The minimum direct gap of Na7LiB4O10 (P1) as a function of biaxial strain in the (001) plane

For Na7LiB4O10 (P1), we seek the biaxial strain in the (001) plane at which the minimum direct gap comes to 3.78 eV within 0.01 eV, using PBE calculations in VASP. Calculations are available only at -2, -1, 0, +1 and +2 %, so the answer must be chosen from these settings.

Starting at -2 % gives 3.82 eV. A value above the target at the extreme first setting leaves only the settings on one side. Of these, 0 % comes next and yields 3.74 eV. From a linear estimate based on the last two runs, the target should lie near -1.0 %. The run at -1 %, the nearest available setting, gives 3.78 eV. The result is within the tolerance, which ends the search after three runs.